Searching crystals of space group P3m1 for a chosen maximum zone-centre phonon frequency without LO shift

Among 12 crystals of space group P3m1, one with a maximum zone-centre phonon frequency without LO shift of 311.8 cm⁻¹ within 10.0 cm⁻¹ is the goal. We compute the maximum zone-centre phonon frequency without LO shift candidate by candidate with PBE+D3(BJ) in the unnamed code. Previous calculations fix the mean nearest-neighbour distance of every candidate. The table below gathers these results.

| candidate | mean nearest-neighbour distance (Å) |
|---|---|
| AgSbBr4 | 2.7703 |
| Al4Se3S | 2.4176 |
| AgSbI4 | 3.0484 |
| ReWTeS3 | 2.4569 |
| AgSbCl4 | 2.6283 |
| Hf2Se3S | 2.6262 |
| Ga4TeSe2S | 2.4669 |
| Mo2SeS3 | 2.4217 |
| Mo2TeSe2S | 2.5207 |
| ReWSeS3 | 2.4203 |
| In8Se5S3 | 2.6135 |
| Nb2SeS3 | 2.4876 |

Earlier results for crystals of space group P3m1 show that those with a larger mean nearest-neighbour distance mostly have a lower maximum zone-centre phonon frequency without LO shift, and this guides the choice of the next candidate.

First in line is Mo2TeSe2S, with a calculated maximum zone-centre phonon frequency without LO shift of 424.2 cm⁻¹. That is too high, so the next candidate has a larger mean nearest-neighbour distance: AgSbBr4, at 2.7703 Å. It gives 203.1 cm⁻¹. A linear estimate calls for a mean nearest-neighbour distance of about 2.6476 Å. The nearest candidate still untried is AgSbCl4, at 2.6283 Å, and its result is 318.0 cm⁻¹. This crystal fits the target of 311.8 cm⁻¹, and the search concludes after three runs in total.